# Finding a crystal with a chosen mean nearest-neighbour distance among crystals that contain aluminium

The search looks among 12 crystals that contain aluminium for one with a mean nearest-neighbour distance of 1.89 Å, to within 0.02 Å. Candidates are calculated one after the other with PET-OMAD-S+D3(BJ) in UPET 0.3.1.

For each candidate, the mean atomic mass is already known:

| candidate | structure | mean atomic mass (u) |
|---|---|---|
| AlIn3As2P2 | P1 | 72.9 |
| Al7InN8 | Pm | 26.0 |
| AlAs | zinc blende | 51.0 |
| InAlN2 | Pna2_1 | 42.5 |
| AlB3As4 | P-43m | 44.9 |
| Al5GaAs2P4 | Cm | 39.9 |
| Y2Al3In3N8 | R-3m | 44.7 |
| AlGeP | P3m1 | 43.5 |
| Al2SeS | P-3m1 | 41.2 |
| Al2Ga3InN6 | Cm | 38.5 |
| Al3GaIn2As3P3 | Cm | 58.2 |
| AlGaInN3 | Cm | 42.3 |

The choice is guided by a trend seen in earlier results for crystals that contain aluminium: those with a higher mean atomic mass mostly show a larger mean nearest-neighbour distance.

1. First, Y2Al3In3N8 is calculated. Its mean nearest-neighbour distance is 2.20 Å.
2. Since the value is too high, the search turns to a lower mean atomic mass, choosing Al7InN8 (26.0 u). It gives 1.89 Å.

With this result the target is met, and the search among the crystals is complete.